This section searches 8 crystals that contain selenium for an effective hole mass of 0.122 mₑ within 0.009 mₑ. Each candidate is calculated in turn with RPBE+D3 in GPAW. The crystal structures come from an earlier relaxation with PBE+D3(BJ).

Earlier calculations give the band gap of each candidate, as the following table lists.

| candidate | band gap (eV) |
|---|---|
| GaInSe2 (C2/m) | 0.741 |
| In4Se3S (Pmn2_1) | 0.596 |
| Ga2In2TeSe3 (P3m1) | 0.346 |
| Sb2Se3 (Pnma) | 0.822 |
| Al8Se5S3 (P3m1) | 1.331 |
| Ga8Se5S3 (P3m1) | 1.159 |
| Ga4In4Se5S3 (P3m1) | 0.691 |
| Ga8SeS7 (P3m1) | 1.553 |

Among crystals that contain selenium, a larger band gap mostly goes with a larger effective hole mass, according to earlier results. The search uses this to pick the next candidate. The first candidate is In4Se3S, and its effective hole mass comes out as 0.192 mₑ. To bring the result down, we take a crystal with a smaller band gap, namely Ga2In2TeSe3 at 0.346 eV. Its result is 0.128 mₑ. The value lies within the tolerance, so this is the crystal in question and no further candidates need checking.